At which pressure does the lattice parameter c of SiC (wurtzite) reach 4.915 Å, within 0.006 Å? Calculations with LDA in Quantum ESPRESSO are used to find it. No settings other than 0, 5, 10, 15 and 20 GPa can be run.

Run 1, at 0 GPa: 5.015 Å. Value too high. The correction follows from the fact that pressure usually shortens the lattice parameters, so 5 GPa is run next and gives 4.979 Å. A linear estimate from the last two runs puts the target near 13.9 GPa. The next run is at 15 GPa, the closest setting available, and gives 4.917 Å. That meets the target of 4.915 Å. Search complete.